### The band gap across crystals that contain oxygen: looking for a given value

There are 13 crystals that contain oxygen to choose from. The target is a band gap of 3.35 eV, with a tolerance of 0.10 eV. The candidates are calculated one after another with RS-DDH in VASP 6.6.1. These calculations start from structures that had already been relaxed with r2SCAN.

For all candidates, the mean atomic mass is already available. The following table lists it.

\begin{tabular}{lr}
\hline
candidate & mean atomic mass (u) \\
\hline
SrO (rock salt) & 51.8 \\
HfO2 (Pca2\_1) & 70.2 \\
SnPbO3 (cubic perovskite) & 74.8 \\
SiO2 (P3\_221) & 20.0 \\
Ba3PtO4 (I4/mmm) & 83.9 \\
Ga2O3 (R-3c) & 37.5 \\
TiO2 (C2/m) & 26.6 \\
Ba3PdO4 (I4/mmm) & 72.8 \\
SnO2 (C2/m) & 50.2 \\
Ba2PbO4 (I4/mmm) & 78.0 \\
HfO2 (Pnma) & 70.2 \\
LuTaO4 (Cmc2\_1) & 70.0 \\
LaTaO4 (Cmc2\_1) & 64.0 \\
\hline
\end{tabular}

Earlier results for crystals that contain oxygen show a trend. Those with a higher mean atomic mass mostly have a smaller band gap. We use this to guide the choice.

The first crystal to be calculated is SiO2. It gives 10.13 eV. The value lies above the target. A crystal with a higher mean atomic mass is therefore next. This is Ba3PtO4, at 83.9 u. The result is 3.32 eV. The target is met by Ba3PtO4, with 3.32 eV. It took two runs to get there.